The question was which of 11 crystals of space group R-3m would reach a shear modulus of 26.2 GPa, to within 6.0 GPa. To answer it, the shear modulus was calculated for one candidate after another with PET-OMat-S, using UPET.

From earlier calculations, the volume per atom of every candidate was already known. These values are listed below.

| candidate | volume per atom (Å³) |
|---|---|
| Al4InN5 | 9.3 |
| ZrSn3S8 | 24.3 |
| TlBiTe2 | 36.6 |
| Ti2Fe4SnC | 12.2 |
| Mn2GaTlCo4 | 12.7 |
| TaNb4C5 | 11.4 |
| Cu6AsP3 | 16.0 |
| TaNbCN | 11.2 |
| NaAgCl2 | 22.6 |
| NiO | 9.4 |
| Fe2Co4AgSi | 11.8 |

Since earlier results for crystals of space group R-3m mostly paired a larger volume per atom with a lower shear modulus, this was used to decide which candidate to try. The first calculation was for TlBiTe2, and the result was 13.8 GPa. To bring the value up, a candidate with a smaller volume per atom was needed. The choice was ZrSn3S8, at 24.3 Å³, and its result was 22.9 GPa. This matched the target of 26.2 GPa, and the search was stopped.